**Finding the biaxial strain in the (001) plane that gives ZrCo2Si2 (I4/mmm) the density we want**

We now use UPET and PET-OMAD-S to find out at what biaxial strain in the (001) plane the density of ZrCo2Si2 (I4/mmm) comes to 7.0 g/cm³, allowing a tolerance of 0.1 g/cm³. We are limited to a fixed set of settings here, namely -3, -1.5, 0, +1.5 and +3 %, so no other values can be chosen.

The first run, at 0 %, gives 6.7 g/cm³. With the value currently too low, we can use the fact that stretching a crystal usually lowers its density. This points us to -3 %, which gives 7.0 g/cm³. This is near enough to 7.0 g/cm³, so we stop after two runs.